Finding the biaxial strain in the (010) plane that gives YTlSeO (Pmm2) the wanted mean nearest-neighbour distance

The question here is what biaxial strain in the (010) plane brings the mean nearest-neighbour distance of YTlSeO (Pmm2) to 2.5090 Å, to within 0.0010 Å. Calculations with PBE in GPAW answer it. For this check, the available settings are -0.8, 0, +0.8 and +1.6 %, so the answer has to come from one of those.

At 0 % the result is 2.5012 Å.

Stretching a crystal usually moves its atoms apart. Given that the value is too low, +0.8 % is the sensible next setting, and it gives 2.5095 Å. That is within the tolerance, so the search stops here.